Search among 12 crystals that contain germanium for a minimum direct gap of 0.42 eV, tolerance 0.10 eV. Each candidate run separately with LDA in VASP 6.6.1.

Known from earlier runs: the volume per atom of each candidate. See the table.

\begin{tabular}{lr}
\hline
candidate & volume per atom (Å³) \\
\hline
Ag2GeS3 (Cc) & 20.8 \\
Si2Ge (Imma) & 20.7 \\
GeSnO3 (cubic perovskite) & 12.7 \\
HfGeO4 (I-4m2) & 12.0 \\
KGe3P3 (Pmc2\_1) & 24.0 \\
NaGe3P3 (Pmc2\_1) & 21.4 \\
BaAlGeH (P3m1) & 20.2 \\
GeSnO4 (Cmmm) & 10.5 \\
Hf2SiGeO8 (I-4) & 9.7 \\
GeBi2Te4 (R-3m) & 30.7 \\
ZrHfGe2O6 (P4/mmm) & 13.2 \\
SiGe2 (P-3m1) & 21.6 \\
\hline
\end{tabular}

Among crystals that contain germanium, earlier results link a larger volume per atom to a smaller minimum direct gap in most cases. The choice follows this.

Run 1 is GeSnO4. Its minimum direct gap comes out at 1.21 eV.

Too high. Next comes GeSnO3, whose volume per atom is larger at 12.7 Å³. Its result is 2.40 eV.

Result for GeSnO3 went the wrong way. Volume per atom alone does not decide it. Continuing. Over target, so larger volume per atom next. Candidate SiGe2, volume per atom 21.6 Å³. Result: 0.38 eV.

The crystal we looked for is found. The search ends.